Finding the biaxial strain in the (100) plane that gives HfTa2Nb3C6 (Cm) the wanted strain normal to the plane

We look for the biaxial strain in the (100) plane at which HfTa2Nb3C6 (Cm) has a strain normal to the plane of 1.2 %, within 0.2 %, and run PBEsol calculations in VASP 6.6.1 to find it. We pick the answer from -3, -1.5, +1.5 and +3 %, because those are the only settings we can run.

Starting at -3 %, we obtain 2.2 %. With the value too high, we turn to -1.5 %, because a crystal that is stretched in a plane usually gets thinner across it. This run gives 1.1 %. The result falls within the tolerance, and we stop after two runs. An interpolation between the runs gives about -1.64 % for exactly 1.2 %.